The search looked for a density of 7.228 g/cm³, within 0.300 g/cm³, among 14 crystals that contain tin. Each candidate was calculated in turn in UPET at the PET-OMAD-S level. Each candidate's mean atomic mass had been known before the search and is given here.

| candidate | structure | mean atomic mass (u) |
|---|---|---|
| Si9Sn | Imm2 | 37 |
| Ag3Au3Sn2 | Pmm2 | 144 |
| Zr5Sn3O | P6_3/mcm | 92 |
| CdAgIrSn | P2_1 | 133 |
| Ca2SnPb3Sb2 | P-4m2 | 133 |
| Mg2SiSnN4 | Pc | 31 |
| ZrSnPb2O6 | Imm2 | 72 |
| SnPbSeS | P3m1 | 109 |
| CdAg2SnSe4 | I-42m | 95 |
| In2SnTe4 | I-4m2 | 123 |
| PtSn3S8 | R-3m | 67 |
| BaCuSnO4 | I4mm | 55 |
| Ge3Sn | Cc | 84 |
| SnPb4Se2S3 | I4/mmm | 120 |

For crystals that contain tin, earlier results indicated that the density was mostly higher where the mean atomic mass was higher. This rule guided the search.

1. The first candidate was CdAgIrSn, whose density came out as 12.085 g/cm³.
2. A candidate with a lower mean atomic mass was needed because the result was too high. PtSn3S8, with 67 u, gave 4.987 g/cm³.
3. The result was too low, so a crystal with a higher mean atomic mass was taken next: Zr5Sn3O, whose mean atomic mass is 92 u. It gave 7.962 g/cm³.
4. A linear estimate from the last two results placed the target near a mean atomic mass of 86 u. The closest candidate left was Ge3Sn, with 84 u, which gave 6.009 g/cm³.

The search stopped at this point. Its guiding rule, applied to the results obtained so far, pointed to a mean atomic mass between 84 u and 92 u. No untried candidate had a mean atomic mass in that interval. The nearest value found was 7.962 g/cm³, for Zr5Sn3O.